Target: a volume per atom of 20.861 Å³, within 0.700 Å³. Candidates: 13 crystals that contain tin. Method: rev-vdW-DF2 in VASP, one candidate per run. The candidates and their known mean atomic masses:

```
candidate	mean atomic mass (u)
KSn2AsBr2 (P-6m2)	85
Hg2SnTe2Se (P3m1)	142
Ta4Ge3Sn2C3 (P3m1)	101
SnTeS (P3m1)	93
Sn2SbS2I3 (Cmcm)	100
SnS (zinc blende)	75
Sn6S (P-31c)	106
Sn2TeSe (R-3m)	111
SnB4C2 (R3m)	27
Ge3SnSe4 (Cm)	82
SiSnN2 (P-6m2)	44
Si4SnPbC4 (P3m1)	49
NiSnCl2O2 (Pmm2)	47
```

Among crystals that contain tin, earlier results link a higher mean atomic mass to a larger volume per atom in most cases. The search uses this. Candidate one is SnB4C2, at 9.417 Å³. Since the result lies below the target, SnS comes next, with a higher mean atomic mass of 75 u. Its value is 33.996 Å³. By a linear estimate from the last two results, the target lies near a mean atomic mass of 49 u. The closest candidate left is Si4SnPbC4 (49 u), which yields 14.928 Å³. The search ends without a match. The results so far and the rule that guided the search indicate that the wanted crystal should have a mean atomic mass between 49 u and 75 u, but no untried candidate falls in that range. The closest result was that of Si4SnPbC4, at 14.928 Å³.